We look for the strain along [010] under uniaxial stress that brings the density of W3SnTe3Se5 (Pm) to 8.86 g/cm³, allowing a tolerance of 0.01 g/cm³. The calculations use PBE+D3(BJ) in VASP. Since calculations could be done at -4.5, -3, -1.5 and 0 % only, the question must be answered among these values.

A first calculation at 0 % yields 8.61 g/cm³. The value so far is too low. Since stretching a crystal usually lowers its density, the next setting to try is -3 %, which gives 8.77 g/cm³. A linear estimate based on the last two results gives about -4.7 %. The closest setting available is -4.5 %, and there the result is 8.86 g/cm³. We have thus reached 8.86 g/cm³ within the tolerance, and the search finishes here.